## NaCl (rock salt): choosing the share of Cl replaced by Br to obtain a given band gap

We seek the share of Cl replaced by Br at which NaCl (rock salt) attains a band gap of 6.578 eV, within 0.060 eV, using HSE06 calculations in VASP. The calculations start from structures that had been relaxed with PBEsol. Calculations are, however, available only at 0, 25, 50, 75 and 100 %, so the answer must be drawn from these settings alone.

The first run, at 25 %, gives 6.207 eV. This is too low, and a single run does not show in which direction to proceed, so a second run is made at 50 %. It gives 5.897 eV. The last step went the wrong way, so the next run is at 0 %, on the other side. It gives 6.559 eV. The result lies within the tolerance, so no further runs are needed.